### Finding the pressure that gives MgHgCl4 (P-4m2) its wanted density

Calculations with PBE+D3(BJ) in VASP 6.6.1 tell us at which pressure the density of MgHgCl4 (P-4m2) equals 3.756 g/cm³ within 0.040 g/cm³. The available runs use 0, 1, 2 and 4 GPa, and nothing lies in between.

At 2 GPa, the first calculation yields 4.387 g/cm³.

At this point the value is too high. The next run uses 1 GPa, because pressure raises the density, and it gives 4.234 g/cm³.

We continue in the same direction to 0 GPa, since the last step did not go far enough. The result is 3.763 g/cm³.

With this value inside the tolerance, no further run is needed.